Tuning the volume per atom of WMoN2 (Cc) by biaxial strain in the (001) plane

The question is which biaxial strain in the (001) plane brings the volume per atom of WMoN2 (Cc) to 9.93 Å³, within 0.02 Å³. Each run uses r2SCAN in VASP. Runs can be made at -3, -2, -1 and 0 % and at no other settings.

The first run, at 0 %, gives 10.19 Å³.
The value so far is too high. Since stretching a crystal usually gives it more volume, the next run uses -2 %, which gives 9.93 Å³.
That is close enough to 9.93 Å³, within tolerance, so no further run is made.